The strain along [110] under uniaxial stress at which Al (fcc) reaches a given volume per atom

The task here is to find the strain along [110] under uniaxial stress at which the volume per atom of Al (fcc) comes to 16.490 Å³, within 0.005 Å³. We answer it by calculation with MEAM in LAMMPS. Only a discrete set of settings can be examined here, namely -1, -0.5, 0, +0.5 and +1 %.

A first calculation at 0 % yields 16.542 Å³. The value so far is too high. Since stretching a crystal usually gives it more volume, the next setting lies on the side that corrects this, and it is -1 %. It gives 16.487 Å³. This is close enough to the target, and no further run is needed. Between the runs, interpolation puts the point where the value is exactly 16.490 Å³ at about -0.945 %.